# Finding the pressure at which TiVGe2 (Pmmm) reaches the wanted density

At which pressure does the density of TiVGe2 (Pmmm) come to 6.866 g/cm³, within 0.010 g/cm³? We answer this with PBE calculations in VASP. The available settings are limited to 0, 1.5, 3, 4.5 and 6 GPa.

Starting at 0 GPa gives 6.584 g/cm³. So far the result is too low, and pressure raises the density. The search therefore moves to 3 GPa, giving 6.733 g/cm³. A straight line through the last two results meets the target at about 5.7 GPa, so we run at the nearest available setting, 6 GPa, and get 6.873 g/cm³. That lies within tolerance of the target of 6.866 g/cm³. The search ends after three runs.